To find out which share of Sc replaced by Al brought the lattice parameter c of YSc4N5 (Immm) to 15.256 Å (within 0.060 Å), I did a series of calculations in SevenNet 0.13.0 with SevenNet-l3i5+D3(BJ). The set of settings open to calculation was 0, 25, 50, 75 and 100 %, and nothing else.

My first run was at 25 %. It gave 15.852 Å.

The value was above the target, but a single run gave no direction, so I tried 50 % as well. That gave 15.653 Å.

From a linear estimate based on the last two runs, the target lay at about 100 %. I used 100 %, the nearest setting available, and got 14.903 Å.

A straight line through the last two runs reached the target at about 76 %. The nearest available setting was 75 %, which gave 15.294 Å.

Since that was close enough to 15.256 Å, no further runs were needed.